PBE calculations in the unnamed plane-wave code locate the isotropic strain that gives FePt (P4/mmm) a volume per atom of 14.14 Å³, within 0.04 Å³. The available runs cover -2.6, 0, +0.28 and +1.18 % and no settings in between.

Starting at 0 %, the result is 14.04 Å³. The current result is too low, and a stretched lattice has more volume per atom. The search therefore tries +0.28 % next and obtains 14.15 Å³.

That result meets the tolerance, and the search ends after two runs. An interpolation between runs puts the exact value of 14.14 Å³ near +0.255 %.